The goal is a crystal with a density of 4.92 g/cm³. A deviation of up to 0.30 g/cm³ is accepted. There are 11 crystals of space group P-3m1 that contain palladium to choose from. We calculate them one by one with PET-MAD-S 1.6 in UPET 0.3.1. Each candidate is listed below with its known mean atomic mass.

```
candidate   mean atomic mass (u)
Mg3Pd2                        57
Cs2PdC2                       79
Zn2Cu3Pd                      71
CuAuPd2Sn2                   118
AuPdSn2                      135
ZnCu3Pd2                      78
InAuPd2Sn2                   127
Au5Pd3Sn8                    141
In3Pd2                       111
AgAuPd2Sn2                   126
AgAuPd6Sn4                   118
```

In earlier results for crystals of space group P-3m1 that contain palladium, the mean atomic mass and the density mostly rise together. A higher mean atomic mass thus points to a higher density. This guides the choice.

The search begins with Au5Pd3Sn8, which gives a density of 10.74 g/cm³.

The result is too high. We turn to a lower mean atomic mass and choose Zn2Cu3Pd (71 u). It yields 9.34 g/cm³.

This is too high. So a crystal with a lower mean atomic mass is next: Mg3Pd2, with a mean atomic mass of 57 u. It gives 5.09 g/cm³.

This meets the target of 4.92 g/cm³, so the search ends here.